### Finding the thickness of a hydrogen-capped film with (110) faces that gives SiSn (zinc blende) the electron affinity we want

Here we're looking for the thickness of a hydrogen-capped film with (110) faces that gives SiSn (zinc blende) an electron affinity of 3.092 eV, within 0.030 eV. The calculations are done with HSE06@PBE in GPAW 26.7.0. For the structures, we started from ones relaxed with PBE. The runs are limited to 4.3, 6.4, 8.6 and 10.7 Å, with nothing in between.

First try: 8.6 Å, which gives 3.171 eV. That's too high, and from one run we can't tell which way to go, so we try 6.4 Å. It gives 3.076 eV. This is close enough to 3.092 eV, within the tolerance, so the search is done after two runs.